The aim is to find the strain along [001] under uniaxial stress at which Sr2CaTi2O7 (I4mm) has a mean nearest-neighbour distance of 2.101 Å, to within 0.001 Å. Calculations were carried out with PBE in VASP 6.6.1. Runs can be carried out at -0.75, 0, +0.75 and +1.5 % and at no other settings.

The search begins at 0 %, where the result is 2.096 Å.

So far the value is too low. It is known that stretching a crystal usually moves its atoms apart. The search therefore continues with +0.75 %, and the result is 2.101 Å.

This value meets the target within the tolerance, and the search is therefore complete.